The question addressed here is which of 14 crystals of four elements reaches an effective hole mass of 1.18 mₑ, allowing a deviation of 0.05 mₑ. Candidates were calculated singly with PBE in GPAW.

The following table lists the band gap of each candidate, taken from earlier calculations.

| candidate | structure | band gap (eV) |
|---|---|---|
| CsGeI2Cl | Pmmm | 1.83 |
| Na6IBrO2 | P4/mmm | 1.93 |
| Al2In3BN6 | Cm | 1.01 |
| Be3CdSe2S2 | P3m1 | 2.25 |
| Sc2GaInS6 | Cm | 1.54 |
| ZnCdHg2S4 | P-42m | 0.40 |
| Al5Sb2As2P | C2 | 1.27 |
| Na2AuBr2Cl | P3m1 | 1.24 |
| Sr2HfSnO6 | P4/m | 3.34 |
| Al2Ga3As4P | Cm | 1.02 |
| SiGeSn2S8 | C2 | 1.65 |
| Zn2SiSnN4 | Pc | 1.22 |
| RbSnIBr2 | P4/mmm | 0.33 |
| K4Ag2SbAs | Amm2 | 0.94 |

Within crystals of four elements, the band gap and the effective hole mass have mostly risen together in earlier results, those with a larger band gap having a larger effective hole mass. The next candidate is chosen accordingly.

The value obtained for RbSnIBr2, the starting candidate, is 0.05 mₑ. As the result falls short of the target, the search moves to a larger band gap. The next candidate, Be3CdSe2S2 (2.25 eV), yields 0.65 mₑ. The value lies below the target. Sr2HfSnO6, whose band gap is larger at 3.34 eV, is therefore calculated next and gives 1.19 mₑ. The result falls within the tolerance, so this crystal is the one that was looked for, and the search ends after three runs.